At which biaxial strain in its plane does ZrHfSe2S2 (single layer) have an electron affinity of 5.21 eV, within 0.01 eV? We answer this question with PBE calculations in Quantum ESPRESSO. Our runs are limited to the settings -1, 0, +1 and +2 %.

The first run, at +2 %, gives 5.18 eV. I start at one end of the range, and the result falls short. This leaves settings on one side only. With +1 %, the value becomes 5.21 eV. This lies within the tolerance of the target, so the search ends after two runs.